Goal: a longitudinal speed of sound of 6.109 km/s, to within 0.100 km/s. The candidates are 12 crystals of space group Fd-3m. r2SCAN calculations in VASP are run for one at a time.

The table lists the known mean atomic mass of each candidate:

```
candidate  mean atomic mass (u)
SnTe2                    124.64
TiS2                      37.33
MnO2                      28.98
HfS2                      80.87
Co                        58.93
ZrS2                      51.78
TaW                      182.39
WS2                       82.65
Nb                        92.91
NbW                      138.37
TiO2                      26.62
SnO2                      50.24
```

Earlier results for crystals of space group Fd-3m show a trend. Those with a higher mean atomic mass mostly have a lower longitudinal speed of sound. This guides the choice. For Nb, the first candidate, the calculation gives 5.425 km/s. Below target, so the search turns to a lower mean atomic mass. Co has 58.93 u and gives 6.053 km/s. Close enough. This is the crystal with a result near 6.109 km/s, and no more candidates are needed.